Calculations with PBE in VASP 6.6.1 are used to find the thickness of a film with (110) faces that gives AlRh (CsCl type) a work function of 4.752 eV, with a tolerance of 0.007 eV. Runs are available at 6.4, 8.5, 10.6 and 12.7 Å and at no intermediate or further settings.

The first calculation is done at 12.7 Å and gives 4.886 eV. The first run used a setting at one end of the available range, and the result was too high. Only settings on one side are therefore left, and 10.6 Å was run next. It gave 4.859 eV. The last step went in the right direction but not far enough, so the next run is at 8.5 Å. It gives 4.811 eV. Continuing in the same direction to 6.4 Å gives 4.755 eV, as the previous step was too short. The result is within the tolerance, which ends the search. In total, four runs were needed.